The Fermi velocity of Na (bcc) was to be brought to 11.444 ×10⁵ m/s, within 0.050 ×10⁵ m/s, by choosing the pressure. Each run used PBEsol in VASP. Runs were possible only at 0, 2, 4, 6 and 8 GPa.

Run 1 was made at 0 GPa and gave 10.708 ×10⁵ m/s.

An initial value below the target, obtained at the limit of the range, left settings on only one side to try. Next was 4 GPa: 11.425 ×10⁵ m/s. The result fell inside the tolerance, so no further runs were made. The search took two runs.